# Which of the crystals of space group R-3 has the mean nearest-neighbour distance we want

Which of 12 crystals of space group R-3 has a mean nearest-neighbour distance of 2.3978 Å, within 0.0200 Å? To find out, we run r2SCAN+rVV10 calculations in the unnamed code, one candidate per run. Each candidate comes with a known mean atomic mass:

```
candidate   mean atomic mass (u)
NiPt2Se6                   102.5
CrCl3                       39.6
Mg6TeSeO12                  27.2
ZnGeO3                      37.2
Si                          28.1
La2MnCdO6                   54.1
ZnSnO3                      46.4
FeBr3                       73.9
ZnSiO3                      28.3
GaInO3                      46.5
ZnPbO3                      64.1
NiAuF6                      46.2
```

Going by earlier results for crystals of space group R-3, those whose mean atomic mass is higher mostly have a mean nearest-neighbour distance that is larger. That steers the next pick.

First up is GaInO3, at 1.9776 Å.

This undershoots. The search turns to FeBr3, whose mean atomic mass is higher at 73.9 u. The result is 2.5345 Å.

If the change between the last two results were linear, the target would sit at a mean atomic mass of about 67.2 u. Among those left, ZnPbO3 is closest at 64.1 u. It gives 2.0563 Å.

Between 64.1 u and 73.9 u: that's the mean atomic mass the wanted crystal should have, judging by the results and the rule we followed. Unfortunately, none of the untried candidates has a mean atomic mass in that interval, so there's nothing left to pick. Of the three runs we made, the one that got nearest was for FeBr3, at 2.5345 Å.